What biaxial strain in the (0001) plane brings the c-axis lattice thermal conductivity at 300 K of GaN (wurtzite) to 181.2 W/(m K), within 3.0 W/(m K)? This was settled by calculations with PBEsol, using VASP. Calculations are restricted to the settings -1.6, -0.8, 0, +0.8 and +1.6 %, and no others can be run.

At -1.6 %, the first run gave 248.1 W/(m K). Since the first run already used an extreme setting and its value came out too high, the search could only continue in one direction. The next run was made at -0.8 %, which gave 232.2 W/(m K).

A straight line through the last two runs reaches the target at about +1.77 %. The nearest available setting, +1.6 %, was run next and gave 179.2 W/(m K). The target of 181.2 W/(m K) is met within the tolerance, so no further runs were needed.